**Matching a target volume per atom within a set of crystals that contain barium**

The question is which of 9 crystals that contain barium has a volume per atom of 13.765 Å³, within 0.600 Å³. The volume per atom is calculated for one candidate at a time with MACE-MPA-0 in MACE 0.3.16. The mean atomic mass is already known for every candidate, as listed below.

| candidate | mean atomic mass (u) |
|---|---|
| Ba3SrTa2In2O12 (I4mm) | 64.2 |
| BaZrPI (R3m) | 96.6 |
| Ba2AlSbO6 (Fm-3m) | 51.9 |
| Ba2ZrVO6 (P4/mmm) | 51.3 |
| BaCdSeO (Pm) | 86.2 |
| CsBaI3 (Cmcm) | 130.2 |
| BaSrSnPbO6 (P3m1) | 64.7 |
| BaSr2Sn3O9 (Cmmm) | 54.2 |
| Ba2CdO3 (Pnma) | 72.5 |

Earlier results show that, for crystals that contain barium, those with a higher mean atomic mass mostly have a larger volume per atom. The choice of candidates follows this.

The first candidate is Ba3SrTa2In2O12, with a volume per atom of 14.753 Å³. That is too high, so the next candidate should have a lower mean atomic mass: BaSr2Sn3O9, with 54.2 u. It gives 14.128 Å³. So this is the one, and the search ends after two runs.